At which biaxial strain in the (001) plane does the volume per atom of TiO2 (P4_2/mnm) reach 10.01 Å³, within 0.02 Å³? Calculations with Buckingham in LAMMPS are used to find it. Runs are possible at -1.5, -0.75, 0, +0.75 and +1.5 % only.

At +0.75 %, the result is 10.22 Å³. The current value is too high. Since stretching a crystal usually gives it more volume, the next run uses -0.75 %, which gives 10.02 Å³. That meets the target of 10.01 Å³. Search complete.